Which of 11 crystals of four elements has a minimum direct gap of 4.62 eV, within 0.10 eV? We calculate the minimum direct gap with PBE0 in VASP 6.6.1, one candidate at a time. Before these calculations, all structures were relaxed with PBE.

The following table gives the known mean atomic mass for every candidate.

| candidate | structure | mean atomic mass (u) |
|---|---|---|
| KScTi2O6 | Amm2 | 27.6 |
| CsInTeSe | Pmm2 | 113.6 |
| YAl2InO6 | R32 | 35.4 |
| Y3Sc4GaN8 | Pm | 39.3 |
| GaInCu2O4 | Pnnm | 47.0 |
| Sc2SiGeO7 | Cm | 27.5 |
| CdHgTeSe | R3m | 129.9 |
| Mg4TeSe2S | P3m1 | 51.9 |
| BaSrTi2O6 | P4mm | 41.7 |
| Sr3Ti2PbO9 | P4/mmm | 47.3 |
| TiSnPb2O6 | I4mm | 67.7 |

Among crystals of four elements, a higher mean atomic mass usually goes with a smaller minimum direct gap, according to earlier results. This helps us decide which candidate to try next.

The first candidate is Y3Sc4GaN8, and its minimum direct gap comes out at 2.13 eV. That is too low, so next we take a crystal with a lower mean atomic mass: Sc2SiGeO7, whose mean atomic mass is 27.5 u. It gives 7.27 eV. A linear estimate from the last two results suggests a mean atomic mass of roughly 33.6 u. YAl2InO6, with 35.4 u, is the nearest candidate left, and its result is 4.53 eV. This crystal matches the target of 4.62 eV, so the search ends after three runs.